### Determination of the share of In replaced by La at which ScIn3O6 (R3) attains a target volume per atom

It was to be determined at which share of In replaced by La the volume per atom of ScIn3O6 (R3) comes to 14.81 Å³ within 0.40 Å³. Calculations were performed with SIESTA 5.4.2 at the optB88-vdW level. Only the settings 0, 33.3, 66.7 and 100 % can be used for the runs.

Initially, 33.3 % was used, and 13.80 Å³ was obtained. The first value lies below the target. To establish which way to proceed, a second run was carried out at 100 %. The result was 15.86 Å³. According to a straight line through the last two runs, the target lies at about 66 %. The closest setting available, 66.7 %, gave 14.11 Å³. No setting is found that meets the tolerance. The results for the neighbouring settings 66.7 % and 100 % enclose the target of 14.81 Å³ without reaching it closely enough. The best result, 14.11 Å³, is recorded for 66.7 %. Linear interpolation gives about 80 % as the point where the target would be met.